Among 14 crystals of space group Imm2 that contain antimony, a crystal with a band gap of 0.20 eV, within 0.04 eV, is sought. Candidates are calculated one after another with r2SCAN, using VASP. The crystal structures had been relaxed with PBEsol beforehand.

For all candidates, the mean atomic mass is available beforehand, as listed below.

| candidate | mean atomic mass (u) |
|---|---|
| AlIn2SbAs2 | 88.04 |
| Al6InSb5As2 | 73.95 |
| In5SbAs2P2 | 90.77 |
| AlGa2Sb3 | 88.62 |
| Ga5SbAs2P2 | 68.22 |
| B3Sb2As | 58.48 |
| GaIn4Sb5 | 113.78 |
| Ga3SbAsP | 72.80 |
| TaNbSb2 | 129.34 |
| GaSb3Te5Se | 115.20 |
| In2BSb3 | 100.95 |
| TaNbGe2BiSb | 124.98 |
| Ga2BSb2As | 78.12 |
| Al5SbAs2P2 | 46.85 |

Among crystals of space group Imm2 that contain antimony, earlier results indicate that a higher mean atomic mass mostly goes with a smaller band gap. The search uses this as a guide.

For GaSb3Te5Se, the first candidate, the result is 0.00 eV. The result lies below the target. Moving to a lower mean atomic mass, the next candidate is In2BSb3 (100.95 u), which gives 0.00 eV. To bring the result up, a candidate with a lower mean atomic mass is needed. The next calculation is for In5SbAs2P2, with a mean atomic mass of 90.77 u, and gives 0.23 eV. This lies within the tolerance, and the crystal is accordingly the one being looked for.